# Search among crystals that contain iodine for a specified formation energy

The aim of this search is to identify, among 13 crystals that contain iodine, one whose formation energy equals −1.836 eV/atom to within 0.060 eV/atom. Each candidate was calculated individually with UPET 0.3.1 at the PET-OMat-S+D3(BJ) level.

For reference, the values of volume per atom obtained in earlier calculations are summarised below for all candidates.

| candidate | structure | volume per atom (Å³) |
|---|---|---|
| SrPbAsI | Pmm2 | 45.5 |
| Cd2AsI | P3m1 | 33.2 |
| KBaI3 | P4/mbm | 53.4 |
| Bi2I5Br | Cm | 41.4 |
| Cs4ZrHfI8Br4 | C2/m | 41.2 |
| Rb2SrSnIBr5 | Pmmm | 42.1 |
| CsSrICl2 | P4mm | 42.0 |
| Ag2HgI4 | I-4 | 36.0 |
| NaI | rock salt | 32.2 |
| MgAlSe2I | P2/m | 26.7 |
| K4PbI6 | Pbam | 40.5 |
| MgPb3I8 | P2/m | 39.7 |
| Be2PI | P3m1 | 19.6 |

For crystals that contain iodine, earlier calculations indicate that the formation energy is mostly lower where the volume per atom is larger. This relation informed the order in which candidates were examined.

1. Starting with SrPbAsI, the calculated formation energy is −0.696 eV/atom.
2. The value lies above the target. The next candidate, KBaI3, has a larger volume per atom of 53.4 Å³ and yields −1.845 eV/atom.

The search thus ends with this crystal, whose value agrees with the target of −1.836 eV/atom within the tolerance.